At which biaxial strain in the (001) plane does the band gap of Ga3AlN4 (Pm) reach 2.28 eV, within 0.01 eV? This was determined by PBE+D3(BJ) calculations in CP2K 2026.2. Structural relaxation was carried out beforehand with PBE, and the resulting structures were used without further change. The available settings are limited to -2.25, -1.5, -0.75 and 0 %.

At 0 %, the initial calculation yields 2.23 eV. The value from the first run, taken at an end of the range, was too low. Since the search cannot go further in that direction, it proceeds to -1.5 %, where the value is 2.33 eV.

According to a straight line through the last two values, the target should be met at roughly -0.75 %. The run at -0.75 %, the nearest setting available, gives 2.28 eV. As this lies within the tolerance around the target value, 2.28 eV, the search stops here after three runs.

For reference, the runs are summarised below in the order of their execution.

```
strain (%)  band gap (eV)
0                    2.23
-1.5                 2.33
-0.75                2.28
```